Target for Ni2Ir2SiGe3 (Pm): lattice parameter c of 5.9117 Å, tolerance 0.0020 Å. The setting varied is pressure. Calculations use PBEsol in VASP 6.6.1. Only 0, 4, 8, 12 and 16 GPa are open for calculation.

First run at 0 GPa gives 5.9540 Å. As pressure usually shortens the lattice parameters, a value that is too high calls for a step toward 4 GPa. That run gives 5.9167 Å.

Moving further in the same direction, to 8 GPa: 5.9082 Å. Between 4 GPa and 8 GPa there is no further setting, and neither hits 5.9117 Å within tolerance. Best result: 8 GPa, at 5.9082 Å. Interpolating linearly between the two gives about 6.4 GPa for the target.